# Finding the strain along [001] under uniaxial stress that gives K2SnCl6 (P4/mnc) a target band gap

I searched for the strain along [001] under uniaxial stress that gives K2SnCl6 (P4/mnc) a band gap of 4.94 eV, accepting a deviation of 0.01 eV. All runs used PBE0@PBE with GPAW. Before these calculations, the structures were relaxed with a different method, r2SCAN. Runs are possible at -3, -1.5, 0, +1.5 and +3 % and at no other settings.

At 0 %, the calculation gives 4.83 eV. The value is below the target. Since one point does not indicate the direction, I tried +1.5 % next, which gave 4.89 eV. Linearly, the target would be reached at about +2.8 %. The nearest setting available is +3 %, and it yields 4.93 eV. With the result inside the tolerance, the search stops at this point.